### Finding the pressure that gives EuCO3 (R3m) a target lattice parameter a

At what pressure does the lattice parameter a of EuCO3 (R3m) reach 5.15 Å, to within 0.01 Å? This is answered with a series of PBE calculations in VASP. No intermediate settings are available, as runs are limited to 0, 3, 6 and 12 GPa.

The first run, at 3 GPa, gives 5.11 Å. At this point the result is too low. It is known that pressure usually shortens the lattice parameters, so the search moves to 0 GPa, obtaining 5.15 Å. With this value inside the tolerance, the workflow finishes.